**Screening crystals of space group I-4 for a target shear modulus**

The goal is a crystal with a shear modulus of 86.0 GPa, within 3.0 GPa, from a pool of 13 crystals of space group I-4. Calculations with SevenNet-0, run in SevenNet, check the candidates one by one.

Earlier calculations give the formation energy of each candidate, as listed below.

```json
[
  {"candidate": "ZnAgAsO4", "formation energy (eV/atom)": -1.1062},
  {"candidate": "HfSi2SnO8", "formation energy (eV/atom)": -2.5991},
  {"candidate": "Cd2SiGeP4", "formation energy (eV/atom)": -0.1694},
  {"candidate": "ZnAgPO4", "formation energy (eV/atom)": -1.6383},
  {"candidate": "YTaSi2O8", "formation energy (eV/atom)": -2.9218},
  {"candidate": "LiPbBO4", "formation energy (eV/atom)": -1.6795},
  {"candidate": "K2BaGeO4", "formation energy (eV/atom)": -2.0034},
  {"candidate": "Cd2SiGeAs4", "formation energy (eV/atom)": -0.1199},
  {"candidate": "YTaGe2O8", "formation energy (eV/atom)": -2.4154},
  {"candidate": "Mg2SiSnAs4", "formation energy (eV/atom)": -0.3167},
  {"candidate": "ZnAgSbO4", "formation energy (eV/atom)": -1.0251},
  {"candidate": "MgGa2Te4", "formation energy (eV/atom)": -0.5158},
  {"candidate": "Zn2GeSnAs4", "formation energy (eV/atom)": -0.1793}
]
```

Earlier results for crystals of space group I-4 show that those with a higher formation energy mostly have a lower shear modulus. This guides the choice of the next candidate.

Calculated first, K2BaGeO4 yields a shear modulus of 10.8 GPa.

The result is too low. Aiming higher, we pick a candidate with a lower formation energy, namely YTaSi2O8 with −2.9218 eV/atom, and obtain 83.2 GPa.

The value lies within the tolerance, which makes this crystal the answer to the search.